### A crystal with a set density of states near the Fermi level, chosen from crystals that contain niobium

One candidate at a time, PBEsol calculations in the unnamed plane-wave code give the density of states near the Fermi level of 13 crystals that contain niobium, with the aim of reaching 0.828 states/eV per atom within 0.020 states/eV per atom.

Earlier calculations provide the volume per atom for every candidate, as listed in the table.

```
candidate	volume per atom (Å³)
TaNbW2 (Cmm2)	16.51
ZrNbN (P3m1)	14.56
NbAlRh2 (P4/mmm)	14.25
TaNbSi (P3m1)	17.19
NbAl2 (I4/mmm)	16.14
NbCo2Cu (P4/mmm)	12.21
Nb2CuIr (Pmm2)	15.13
SrNbAl2O6 (I-42m)	9.94
HfNbCN (I4_1md)	11.29
TiTaNb2C4 (I-4m2)	10.74
TiNbVN3 (I4mm)	9.51
ZrNb2Re (P2/m)	17.39
Zr2NbN3 (P-3m1)	11.33
```

Since earlier results for crystals that contain niobium show a larger volume per atom mostly going with a higher density of states near the Fermi level, the volume per atom is used to guide the choice.

Starting with ZrNb2Re, the calculation gives 0.966 states/eV per atom.

The result lies above the target. The next candidate therefore has a smaller volume per atom: Nb2CuIr, at 15.13 Å³, which gives 0.823 states/eV per atom.

This matches the target of 0.828 states/eV per atom, so the search stops with this crystal.